**Finding the pressure that gives Sc3In2N5 (Immm) the wanted lattice parameter a**

We want to find the pressure that brings the lattice parameter a of Sc3In2N5 (Immm) to 3.186 Å, within 0.004 Å. The lattice parameter a is calculated with LDA, using Quantum ESPRESSO. The available settings are limited to 0, 5, 10 and 20 GPa, and no runs are possible between or beyond them.

Starting at 5 GPa, the calculation gives 3.166 Å.

The value so far is too low. Since pressure usually shortens the lattice parameters, the next run moves to 0 GPa, which gives 3.189 Å. That is within the accepted range of the target, so the search finishes here.